Selecting from crystals of two elements by mean nearest-neighbour distance

The target is a mean nearest-neighbour distance of 1.931 Å, with a tolerance of 0.040 Å. We compute candidates from 14 crystals of two elements one after the other, using PET-OMat-S in UPET 0.3.1. The candidates and their known mean atomic mass are:

\begin{tabular}{lrr}
\hline
candidate & structure & mean atomic mass (u) \\
\hline
GaSi & I-4m2 & 48.9 \\
NaC & I4\_1/acd & 17.5 \\
YGa2 & P6/mmm & 76.1 \\
CuGe2 & I4/mcm & 69.6 \\
RhRu & C2/m & 102.0 \\
Cr5Ni & Cmmm & 53.1 \\
SnO2 & I4/mmm & 50.2 \\
TaNb & P2\_1/m & 136.9 \\
NiAu & P4/mmm & 127.8 \\
TaCu & NiAs type & 122.2 \\
Fe4As & P-43m & 59.7 \\
GeC & zinc blende & 42.3 \\
Ta3S4 & C2/m & 95.9 \\
Ta3Ge & Cu3Au type & 153.9 \\
\hline
\end{tabular}

Among crystals of two elements, a higher mean atomic mass mostly goes with a larger mean nearest-neighbour distance, according to earlier results. We use this to pick the next candidate.

The search opens with GaSi. Its mean nearest-neighbour distance is 2.631 Å. Too high. Next comes NaC, with a lower mean atomic mass of 17.5 u. We obtain 1.939 Å. That is within the tolerance, so the search has found its crystal.